**Crystals that contain indium: crystal with a given transverse speed of sound**

Question: which of the 15 crystals that contain indium has a transverse speed of sound of 2.876 km/s, within 0.070 km/s? The transverse speed of sound is calculated with r2SCAN+D3(BJ) in VASP, one candidate at a time.

The table lists the volume per atom of each candidate as obtained in earlier calculations.

```json
[
  {"candidate": "GaInSb2 (P3m1)", "volume per atom (Å³)": 31.55},
  {"candidate": "AlGaInAs3 (P3m1)", "volume per atom (Å³)": 24.29},
  {"candidate": "InSb (zinc blende)", "volume per atom (Å³)": 34.67},
  {"candidate": "InBN2 (P-4m2)", "volume per atom (Å³)": 9.94},
  {"candidate": "LuIn3 (Cu3Au type)", "volume per atom (Å³)": 23.35},
  {"candidate": "Al3InSb2As2 (Amm2)", "volume per atom (Å³)": 27.00},
  {"candidate": "InN (wurtzite)", "volume per atom (Å³)": 15.50},
  {"candidate": "AlGaIn2N4 (P-42m)", "volume per atom (Å³)": 12.98},
  {"candidate": "In2SbAs (P-4m2)", "volume per atom (Å³)": 31.34},
  {"candidate": "AlGaIn2Sb4 (P3m1)", "volume per atom (Å³)": 31.68},
  {"candidate": "InAlSb2 (P3m1)", "volume per atom (Å³)": 31.76},
  {"candidate": "In3SbAsP (Imm2)", "volume per atom (Å³)": 29.21},
  {"candidate": "In2AsP (P-4m2)", "volume per atom (Å³)": 26.69},
  {"candidate": "In3As2P (Imm2)", "volume per atom (Å³)": 27.15},
  {"candidate": "InP (zinc blende)", "volume per atom (Å³)": 25.38}
]
```

Among crystals that contain indium, a larger volume per atom has mostly gone with a lower transverse speed of sound in earlier results. The choice of candidate follows this trend. The first candidate is InP. Its transverse speed of sound: 2.705 km/s. Below the target, so the choice moves to a smaller volume per atom. LuIn3 (23.35 Å³) gives 1.781 km/s. With LuIn3, the result moved away from the target. The rule of thumb fails here, so volume per atom is not the only factor. The search continues. Since the last result is too low, the next candidate has a smaller volume per atom: InBN2, at 9.94 Å³, giving 4.244 km/s. Estimate (straight line, last two results): volume per atom of 17.39 Å³. Remaining candidate closest to it: InN, 15.50 Å³. Result: 2.863 km/s. InN meets the target with 2.863 km/s, after four runs.